We searched for the strain along [1-100] under uniaxial stress that brings the minimum direct gap of SiC (P6_3mc) to 3.707 eV within 0.005 eV, calculating each setting with r2SCAN in the unnamed plane-wave code. The crystal structures had been relaxed beforehand with PBEsol. The available runs are restricted to 0, +0.8, +1.6 and +2.4 %, and intermediate settings were not computed.

The first run, at 0 %, gives 3.776 eV.

With the first run at an extreme setting giving too high a value, there was only one way to go, and +0.8 % was run next, giving 3.742 eV.

By a linear estimate from the last two results the target lies near +1.62 %, so the next run was at +1.6 %, the closest available, giving 3.707 eV.

With this the target of 3.707 eV is met within the tolerance, and the search is complete.